Screening of crystals of three elements for a given formation energy

Candidates are taken from 16 crystals of three elements and calculated one by one with CP2K 2026.2 at the LDA level, until one has a formation energy within 0.100 eV/atom of -0.759 eV/atom. The mean nearest-neighbour distance of each candidate is known from earlier calculations:

| candidate | mean nearest-neighbour distance (Å) |
|---|---|
| In3SbAs2 (I-4m2) | 2.66 |
| MgZnO2 (Cmmm) | 1.94 |
| TiAl2O5 (Cmcm) | 1.84 |
| Sc2Ti2O7 (C2/m) | 1.85 |
| Sc3AlN4 (R-3m) | 2.16 |
| In4Sb3P (P-4m2) | 2.71 |
| Al2SeS (P2_1/m) | 2.37 |
| CdSnO3 (C2/m) | 2.02 |
| Sc6NiTe2 (P-62m) | 2.78 |
| ZnPbTe2 (P3m1) | 2.77 |
| Mg5Se4S (R3m) | 2.52 |
| Mo4SeS (P3m1) | 2.52 |
| Si5GeC4 (R3m) | 1.92 |
| Co3Sn2S2 (R-3m) | 2.27 |
| Bi2SbTe3 (P3m1) | 3.06 |
| Bi4IN (P3m1) | 2.86 |

Among crystals of three elements, a larger mean nearest-neighbour distance has mostly gone with a higher formation energy in earlier results, and the search uses this.

For Bi2SbTe3, the first candidate, the calculation gives -0.141 eV/atom. Too high. Next candidate with a smaller mean nearest-neighbour distance: Sc6NiTe2 (2.78 Å), result -0.773 eV/atom. The crystal sought has been found, after two runs.